We sought the share of Ga replaced by Al at which the band gap of Ga2In2Se3S (P3m1) reaches 0.623 eV, within 0.030 eV, using revPBE+D3(BJ) calculations in VASP. Each structure had been relaxed with PBE+D3(BJ) before the present calculations. Only the settings 0, 25, 50, 75 and 100 % are accessible in the present set of runs.

Our initial setting of 75 % gives 1.027 eV.

To establish a direction after this too-high value, we calculated at 100 %, obtaining 1.089 eV.

That step moved away from the target. Reversing direction to 50 % yields 0.934 eV.

Because the previous step did not go far enough, the next run was at 25 %. It gives 0.628 eV.

This lies within the tolerance, and the search for 0.623 eV ended after four runs.